The task is to find the biaxial strain in the (0001) plane that brings the Fermi velocity of YB2 (P6/mmm) to 6.04 ×10⁵ m/s. A deviation of up to 0.02 ×10⁵ m/s is accepted. We use PBEsol in the unnamed code. We can compute results at -3.6, -2.4, -1.2 and 0 %, and at no other setting.

The first run, at 0 %, gives 6.11 ×10⁵ m/s.

The search started from an extreme setting. That run gave a value that was too high. All remaining settings therefore lie on one side. The next choice was -1.2 %, which gave 6.04 ×10⁵ m/s. This meets the target of 6.04 ×10⁵ m/s within the tolerance. The search ends after two runs.